## Which strain along [010] under uniaxial stress gives Ca3GeS (Imma) the wanted volume per atom

At which strain along [010] under uniaxial stress does the volume per atom of Ca3GeS (Imma) reach 26.64 Å³, within 0.04 Å³? This is answered with LDA calculations in CP2K 2026.2. Calculations can be carried out only at the following settings: -4.5, -3, -1.5 and 0 %.

The search starts at 0 %, which gives 27.11 Å³. It is known that stretching a crystal usually gives it more volume. With the current value too high, the search moves to -3 %, and the run returns 26.63 Å³.

This meets the target of 26.64 Å³ within the tolerance, and no further runs are needed after two runs. By interpolation, the setting for exactly 26.64 Å³ is about -2.94 %.